### BN (wurtzite): finding the shear strain between [11-20] and [1-100] that gives a chosen band gap

At which shear strain between [11-20] and [1-100] does the band gap of BN (wurtzite) come to 5.695 eV, within 0.004 eV? I answered this with r2SCAN calculations in the unnamed plane-wave code. Runs can be done at 0, +0.75, +1.5 and +2.25 % and at no other setting.

I began with a run at 0 % and got 5.753 eV. Starting from the extreme setting gave a result above the target, so there was only one direction left to go. I moved to +0.75 %, and the result was 5.725 eV.

A linear estimate from the last two runs points to about +1.55 %. I used +1.5 %, the closest available setting, and it gave 5.696 eV. Since this lies within the tolerance, no further runs were needed. The search took three runs in total.